Sought: the share of Zn replaced by Pb at which ZnTe (zinc blende) has a volume per atom of 46.738 Å³, within 1.000 Å³. Calculated with TM in VASP. The available settings are limited to 0, 25, 50, 75 and 100 %.

The search starts at 0 %, with a result of 27.783 Å³. Because the first run, at the end of the range, already came out too low, the search moves to the remaining side and continues with 25 %: 32.157 Å³. The last step went the right way but not far enough. At 50 % the result is 35.991 Å³.

The change was in the right direction but insufficient, so 75 % is next: 41.485 Å³. A linear estimate through the last two results gives about 99 %. Nearest available is 100 %: 47.245 Å³. That is close enough to the target, so the search stops here.

The runs, in the order in which they were carried out, are as follows.

| share replaced (%) | volume per atom (Å³) |
|---|---|
| 0 | 27.783 |
| 25 | 32.157 |
| 50 | 35.991 |
| 75 | 41.485 |
| 100 | 47.245 |